The aim was to find the thickness of a film with (010) faces at which the electron affinity of AlGa2N3 (Imm2) reached 3.37 eV within 0.02 eV. This was determined from HSE06@PBE calculations in GPAW 26.7.0. Before the properties were calculated, each structure had been relaxed at the PBEsol level. The grid of settings comprised 4.7, 9.5, 14.2 and 18.9 Å only.

The first run, at 9.5 Å, gave 3.42 eV. The result exceeded the target. With only one point available, the direction of change was unknown, and a further run at 4.7 Å gave 3.75 eV. The direction was therefore reversed, and the run at 14.2 Å gave 3.36 eV. The value was within the tolerance, and the search was complete after three runs.